Using SevenNet-0 in SevenNet, we searched for the pressure that brings the mean nearest-neighbour distance of AlIn2Cu3O6 (C2/m) to 1.9001 Å, with a tolerance of 0.0020 Å. Our runs are restricted to 0, 3, 6 and 12 GPa, which means any answer must come from among these points.

We began at 0 GPa and obtained 1.9177 Å. The value obtained so far was too high, and since pressure usually brings the atoms closer together, the search moved to 6 GPa, which gave 1.9005 Å. Since this is within the tolerance, the search was complete.